## Which biaxial strain in the (010) plane gives ZrSnSe2S2 (Cm) the wanted mean nearest-neighbour distance

The aim is to find the biaxial strain in the (010) plane at which the mean nearest-neighbour distance of ZrSnSe2S2 (Cm) comes to 2.576 Å, within 0.001 Å, using r2SCAN calculations in VASP 6.6.1. The accessible settings are limited to -3, -1.5, 0, +1.5 and +3 %, and no intermediate values can be run.

Starting at 0 %, the result is 2.592 Å.

At this stage the value is too high. Given that stretching a crystal usually moves its atoms apart, −3 % is the setting to try next, and it gives 2.576 Å.

The search is complete, since this value is within the tolerance.